**Cd2PbSe2S (P-3m1): minimum direct gap against biaxial strain in the (0001) plane**

For Cd2PbSe2S (P-3m1), the minimum direct gap depends on the biaxial strain in the (0001) plane. Using GLLB-SC in GPAW, we search for the biaxial strain in the (0001) plane that gives 1.36 eV, within 0.01 eV. These calculations start from structures relaxed with PBE. Consider only 0, +1.2, +2.4 and +3.6 %, since runs at any other setting are not possible here.

We begin at 0 % and obtain 1.46 eV. At the outermost setting the value is too high. The remaining candidates all lie on one side, and the next is +2.4 %. This run gives 1.32 eV. From the last two runs, a linear estimate gives +1.7 %. The run at the nearest setting, +1.2 %, yields 1.39 eV. Result. Between +1.2 % and +2.4 % there is no further setting, and the target 1.36 eV lies between their results. Neither is within the tolerance. The best available choice is +1.2 %, which gives 1.39 eV. Interpolating linearly, the target corresponds to about +1.7 %.